Suppose we want the band gap of CdSiCS (P3m1) to be 0.87 eV, within 0.01 eV. At which strain along [0001] under uniaxial stress does this happen? We find out through calculations with PW91, run in PySCF. The structures used here were not relaxed with the same method but had been relaxed beforehand with PBEsol. Only -1.5, -1, -0.5 and 0 % are available as settings for the runs, and any answer must be chosen from among them.

We begin with a first run at -0.5 %, which gives 0.74 eV. This is too low, but from a single run we cannot yet tell which way to go, so we make a second run at -1.5 %. It gives 0.86 eV. This is close enough to 0.87 eV to count as a match, so no further runs are needed. In total we made two runs.